Using VASP 6.6.1 with PBEsol, a series of runs is made to locate the strain along [001] under uniaxial stress at which the transverse strain of BaSrNiWO6 (F-43m) matches 0.54 % to within 0.05 %. It should be borne in mind that the workflow permits runs at -1.6, -0.8, +0.8 and +1.6 % alone.

A first calculation at +1.6 % returns −0.45 %. It is known that a crystal that is stretched in one direction usually shrinks across it. With the present value too low, the search therefore moves to +0.8 %, which returns −0.23 %. Fitting a straight line to the last two results puts the target at roughly −2.00 %. The closest setting that can be used is −1.6 %, and it gives 0.51 %. The target is reached to within tolerance, and the search ends.